This section finds the biaxial strain in the (0001) plane that gives Mn3CdSe4 (P3m1) a density of 4.552 g/cm³. The tolerance is 0.007 g/cm³. PBE calculations in VASP are used. Only the settings 0, +0.8, +1.6 and +2.4 % can be used.

At 0 %, the first run gives 4.565 g/cm³.

The current result is too high. It is known that stretching a crystal usually lowers its density. This points to +1.6 %, which gives 4.499 g/cm³.

Next is +0.8 %, which lies between 0 % and +1.6 %, where the target is bracketed. It gives 4.531 g/cm³.

0 % and +0.8 % are neighbours, and the target of 4.552 g/cm³ falls between their results. Neither is within the tolerance. No setting meets the target. The nearest result is 4.565 g/cm³, from 0 %. Linear interpolation puts the target at about +0.31 %.